The search covers 13 crystals of space group R3 that contain oxygen and seeks a minimum optical phonon frequency of 121 cm⁻¹, within 5 cm⁻¹. Each step is one PET-OMat-S calculation in UPET. From earlier calculations, the candidates have the following bulk moduli:

```
candidate   bulk modulus (GPa)
TiMn2SnO6                141.3
NaFeSb2O6                 43.0
ScMn2BiO6                125.6
NaFeBi2O6                 97.8
AlFe3O6                  196.8
Li2NbVO6                  98.4
YAl3O6                   182.7
Mg2SiGeO6                174.9
Ni3SeO6                  159.9
Hf2MnZnO6                144.7
SrMnFeAsO6                94.3
V3CrO6                   193.2
Cr2InBiO6                152.5
```

Since earlier results for crystals of space group R3 that contain oxygen mostly pair a higher bulk modulus with a higher minimum optical phonon frequency, the search is guided by the bulk modulus.

Starting with TiMn2SnO6, the calculation gives 138 cm⁻¹.

The value exceeds the target, so the choice moves to a lower bulk modulus. ScMn2BiO6 (125.6 GPa) gives 121 cm⁻¹.

This matches the target of 121 cm⁻¹, so this crystal is the one sought. The search ends after two runs.